At which share of S replaced by Te does Cd6SeS5 (Cm) reach a formation energy of -0.55 eV/atom, within 0.01 eV/atom? We answer that by running PET-OMat-S calculations in UPET. We can only run it at 0, 20, 60, 80 and 100 %, so those are the settings to pick from.

The first run, at 0 %, gives -0.64 eV/atom. Too low on the first try, and that was at the end of the range, so there is nothing further in that direction. We go to 60 %, which comes out at -0.53 eV/atom. With the target between the runs at 0 % and 60 %, 20 % is the natural next step. It gives -0.59 eV/atom. We end up between 20 % and 60 %, two adjacent settings whose results straddle -0.55 eV/atom. Neither is close enough. If we pick the nearer, that's 60 % at -0.53 eV/atom, and a straight line between the two results crosses the target at around 47 %.

Here are all the runs from above, in the order we did them.

| share replaced (%) | formation energy (eV/atom) |
|---|---|
| 0 | -0.64 |
| 60 | -0.53 |
| 20 | -0.59 |